**Matching a required elastic constant C11 within crystals that contain magnesium**

For 12 crystals that contain magnesium I look for an elastic constant C11 of 175 GPa, allowing 7 GPa. The elastic constant C11 is calculated in SevenNet 0.13.0 with SevenNet-0, one candidate after another.

The following table collects the formation energies of the candidates, taken from earlier calculations.

| candidate | structure | formation energy (eV/atom) |
|---|---|---|
| MgZn5Te6 | R3 | -0.5588 |
| Mg2Zn3Cd2O7 | R3m | -1.6437 |
| Mg2Cu3O5 | R3m | -1.3209 |
| Mg2HfTiO6 | P4/mmm | -2.5663 |
| MgF2 | fluorite | -3.3406 |
| Ca3MgO4 | P4/mmm | -2.8457 |
| MgZn2CdS4 | P3m1 | -0.8952 |
| MgZrCdGeO6 | R3 | -2.2433 |
| MgCuO2 | R-3m | -1.5153 |
| Mg3ZnO4 | Pm-3m | -2.3857 |
| Ba3Mg2HgB3O9F3 | R3 | -2.7294 |
| MgZn3Se4 | Pm-3m | -0.6092 |

For crystals that contain magnesium, earlier results show that a lower elastic constant C11 mostly comes with a higher formation energy. This guides my choice among the candidates.

1. A first calculation, for Mg2HfTiO6, gives an elastic constant C11 of 273 GPa.
2. That is too high, so I turn to a crystal with a higher formation energy: MgCuO2, whose formation energy is -1.5153 eV/atom. It gives 179 GPa.

The search is complete after two runs, since this is the crystal sought.